The search covers 12 point defects in crystals that contain ruthenium and stops at one whose substitution energy is 3.81 eV, within 0.20 eV. Calculations use SevenNet-0 in SevenNet, one candidate per run. Earlier calculations give the change in volume per atom of each candidate, listed below.

| candidate | crystal structure | defect | change in volume (%) |
|---|---|---|---|
| LaSc2RuO6 | R3 | Ge-doped, cell of 40 atoms | −0.5 |
| ThRu2Ge2 | I4/mmm | As-doped, cell of 25 atoms | 0.1 |
| EuRu4P12 | Im-3 | Rh-doped, cell of 34 atoms | 0.1 |
| Ba2TiRuO6 | P4/mmm | Bi-doped, cell of 40 atoms | 4.8 |
| LaRuSi | P4/nmm | As-doped, cell of 24 atoms | 0.4 |
| YRu2Si2 | I4/mmm | Ge-doped, cell of 25 atoms | 0.8 |
| GaRu3 | P6_3/mmc | Si-doped, cell of 24 atoms | −0.3 |
| TaRu3 | Cu3Au type | Au-doped, cell of 32 atoms | 0.9 |
| SrRu2O6 | P-31m | N-doped, cell of 27 atoms | −0.6 |
| CoNiRuGe6 | P3m1 | As-doped, cell of 36 atoms | −0.9 |
| Al4CuRu | R-3m | Cd-doped, cell of 24 atoms | 1.4 |
| BaRuO3 | P6_3/mmc | P-doped, cell of 30 atoms | 4.0 |

Among point defects in crystals that contain ruthenium, a larger change in volume per atom mostly goes with a higher substitution energy, according to earlier results. This guides the choice of candidates.

The first run, for Au-doped TaRu3, yields a substitution energy of 0.69 eV. Too low. The next candidate, P-doped BaRuO3, has a larger change in volume per atom of 4.0 % and gives 3.85 eV. The result is close enough to the target, and the search stops at this crystal.